There are 13 crystals that contain selenium to choose from. The aim is a minimum direct gap of 3.4 eV, within 0.1 eV. Candidates are calculated one after the other with HSE06@PBE in GPAW. Before these calculations, the structures were relaxed with another method. That method was r2SCAN.

Before the search, the mean atomic mass is known for all candidates. Here are the values.

```
candidate	mean atomic mass (u)
LaTlSe2 (R-3m)	125
Zn2CdSn3Se3S3 (P31m)	78
Rb2Pd3Se4 (Fddd)	90
Zn3CdTe2Se2 (Pm)	90
Cd5HgSe3S3 (P3m1)	91
AlGaIn6Se8 (Amm2)	89
ZrSeO (half-Heusler)	62
Zn3Te2Se (C222)	88
MgSe (NiAs type)	52
Mg2CdSe2S (Cmc2_1)	59
In2SeS (Pmn2_1)	85
Ge2PbTe2Se (Cm)	114
SrAl2Se4 (Cccm)	65
```

We use a rule from earlier results for crystals that contain selenium. In these crystals, the minimum direct gap mostly falls as the mean atomic mass rises. So a higher mean atomic mass points to a smaller minimum direct gap.

Zn3Te2Se is the first candidate. It gives a minimum direct gap of 1.1 eV. This result is too low. A crystal with a lower mean atomic mass is tried next. That is MgSe, with a mean atomic mass of 52 u. It gives 3.4 eV. This is within the tolerance of the target. This crystal is the one we were looking for.